## Solving for the biaxial strain in the (0001) plane at which ZrRuN2 (R-3m) reaches a target strain normal to the plane

At which biaxial strain in the (0001) plane does the strain normal to the plane of ZrRuN2 (R-3m) come to 1.71 %, within 0.10 %? We answer this with PET-OMAD-S+D3(BJ) calculations in UPET 0.3.1. The available settings are -2, -1, +1 and +2 %. No others can be used.

First run: at +2 %, the value is -1.22 %.

The value so far is too low. We know that a crystal that is stretched in a plane usually gets thinner across it. The next setting is therefore +1 %. It gives -0.36 %.

A straight line through the last two runs reaches the target at about -1.4 %. The nearest available setting is -1 %. It gives 0.84 %.

Draw a straight line through the last two points. It meets the target near -2.5 %. At -2 %, the closest setting, we get 1.65 %.

This is within the tolerance. The search ends.

All runs from the steps above are collected below in the order in which they were made.

```
strain (%)  normal strain (%)
2                       -1.22
1                       -0.36
-1                       0.84
-2                       1.65
```